At which share of I replaced by Cl would the formation energy of K2ReI6 (Fm-3m) come to -0.98 eV/atom, within 0.03 eV/atom? This was determined by SevenNet-0 calculations in SevenNet. Only the settings 0, 33.3, 50, 83.3 and 100 % were available for the runs.

At 50 %, the first run gave -1.07 eV/atom.

As the value fell short of the target and one run could not show the direction, a second run was made at 33.3 %. It returned -0.98 eV/atom.

This was within the tolerance of the target, and the search ended after two runs.